### Finding the right shear strain between [110] and [001] for a chosen minimum direct gap in CaO (rock salt)

At which shear strain between [110] and [001] does the minimum direct gap of CaO (rock salt) reach 3.95 eV, to within 0.01 eV? Calculations with optB86b-vdW in VASP can answer that. Here the choice is restricted: a run can be set up at 0, +1.5, +3 and +4.5 %, but nowhere else.

Starting at 0 %, the calculation gives 4.00 eV. With the first run at a limit of the range and its value too high, the remaining candidates all lie on one side. Trying +1.5 % next gives 3.98 eV. That was a move in the right direction, only too short. A run further on, at +3 %, yields 3.95 eV. This lands close enough to the target of 3.95 eV, and the search stops there.